Going through crystals of space group R-3m to hit a chosen density of states near the Fermi level

We're looking among 10 crystals of space group R-3m for one with a density of states near the Fermi level of 0.56 states/eV per atom, to within 0.04 states/eV per atom. We work through them one by one, using PBEsol in GPAW 26.7.0. All structures had already been relaxed with LDA before these calculations.

We start from the mean atomic mass of each candidate, which is already known:

| candidate | mean atomic mass (u) |
|---|---|
| ScBN2 | 20.95 |
| Si2CN | 20.55 |
| Ti2CN | 30.44 |
| NbCrN2 | 43.23 |
| Mo2N | 68.64 |
| Fe3Rh | 67.61 |
| W2N | 127.23 |
| NbRuN2 | 55.50 |
| TiMo | 71.91 |
| MnNi | 56.82 |

For crystals of space group R-3m, a higher mean atomic mass has mostly gone with a higher density of states near the Fermi level in earlier results, so that's a useful guide here. We begin with NbCrN2 and get a density of states near the Fermi level of 0.49 states/eV per atom. Since the result is below the target, we pick NbRuN2 with its higher mean atomic mass of 55.50 u. That gives 0.41 states/eV per atom. So NbRuN2 took us further from the target, even though mean atomic mass said otherwise. Mean atomic mass is only a rough guide, and the search continues. Since the result is below the target, we pick Mo2N with its higher mean atomic mass of 68.64 u. That gives 0.56 states/eV per atom. This crystal fits, and the search ends after three runs.